At which biaxial strain in the (001) plane does the density of NiPtSi2 (Pmn2_1) come to 9.459 g/cm³, within 0.010 g/cm³? The question is addressed by calculations with PBE, carried out in VASP. Calculations are available only at -3, -2, -1 and 0 %, so the question can be answered only for these settings.

A first calculation is made at 0 % and gives 9.268 g/cm³.

It is known that stretching a crystal usually lowers its density. With the current value too low, the search therefore continues at -2 %, where the result is 9.456 g/cm³.

Since the target of 9.459 g/cm³ is met within the tolerance, the search stops here.